Aim: find the pressure at which Y3CF5 (P-62m) has a band gap of 1.981 eV (tolerance 0.020 eV). Method: HSE06@PBE, run in GPAW. Geometries: taken from a prior relaxation with r2SCAN. Calculations are limited to the settings 0, 2, 4 and 6 GPa.

Began at 0 GPa and got 2.187 eV. An end setting was used first and its value is too high. Only one side is left to search, and 2 GPa comes next, with 2.086 eV. A straight line through the last two runs reaches the target at about 4.1 GPa. Nearest available setting is 4 GPa, which gives 1.986 eV. Target reached: 4 GPa gives 1.986 eV. Search finished after three runs.

Each of the runs above appears in the following table, in chronological order.

| pressure (GPa) | band gap (eV) |
|---|---|
| 0 | 2.187 |
| 2 | 2.086 |
| 4 | 1.986 |